# Which strain along [0001] under uniaxial stress gives the target maximum zone-centre phonon frequency without LO shift for NaAuTe (P6_3/mmc)

I searched for the strain along [0001] under uniaxial stress that gave NaAuTe (P6_3/mmc) a maximum zone-centre phonon frequency without LO shift of 130 cm⁻¹ within 1 cm⁻¹, calculating each setting with PBE in VASP 6.6.1. Only the settings -1, -0.5, 0, +0.5 and +1 % were available for runs, so I could not check anything in between.

The first run, at 0 %, gave 127 cm⁻¹.

Too low, and one point was not enough to know the direction. A second run at +0.5 % gave 124 cm⁻¹.

A linear estimate from the previous two points gave about −0.50 %. I ran the nearest available setting, −0.5 %, which gave 130 cm⁻¹.

The result was within the tolerance, which ended the search after three runs.

Below is the full list of runs, in the same order as they were made.

```
strain (%)	max. phonon at Γ, no LO shift (cm⁻¹)
0	127
0.5	124
-0.5	130
```